Al2Ga2InSb5 (Cm): share of Sb replaced by As required for a given lattice parameter a

Objective: a lattice parameter a of 13.94 Å ± 0.05 Å for Al2Ga2InSb5 (Cm), reached by adjusting the share of Sb replaced by As. Method: SevenNet-l3i5, run in SevenNet. No settings other than 0, 20, 60, 80 and 100 % can be run.

Run 1 at 100 %: 13.69 Å. Setting 60 % was chosen next. The first run, at the end of the available range, had given a value below the target, which leaves only settings on one side. The run with 60 % gives 14.11 Å. Fitting a straight line to the last two results puts the target near 76 %. A run at 80 %, the nearest available setting, yields 13.92 Å. That meets the target of 13.94 Å within the set tolerance, so no further runs are needed.